Target: a transverse speed of sound of 3.113 km/s, with a tolerance of 0.070 km/s, from a pool of 9 crystals that contain phosphorus. We calculate candidates one by one with PET-OMat-S in UPET. Earlier calculations provide the volume per atom for every candidate, listed in the following table.

```
candidate	structure	volume per atom (Å³)
NbP	NiAs type	16.1
Al2Ga2SbAs2P	Aem2	24.4
In4Sb2AsP	P-42m	32.1
GaB2PN2	P3m1	9.9
Al3As2P	P3m1	22.6
Al2AsP	P-4m2	22.2
In2AsP	R3m	28.0
Al2GaP2N	Cm	16.9
Al4SbAsP2	R3m	23.6
```

Earlier results for crystals that contain phosphorus show that those with a larger volume per atom mostly have a lower transverse speed of sound. We use this to choose the next candidate.

First up is NbP, which gives 4.023 km/s. That is too high, so the next pick has a larger volume per atom: Al2Ga2SbAs2P, at 24.4 Å³. It gives 2.974 km/s. Fit a straight line to the last two results and the target falls at a volume per atom of roughly 23.3 Å³. We take Al4SbAsP2, with 23.6 Å³, and get 3.351 km/s. After three runs, the picture is this: the rule points to a volume per atom somewhere from 23.6 Å³ to 24.4 Å³, and we have no untried candidate inside that range. The nearest result came from Al2Ga2SbAs2P, with 2.974 km/s.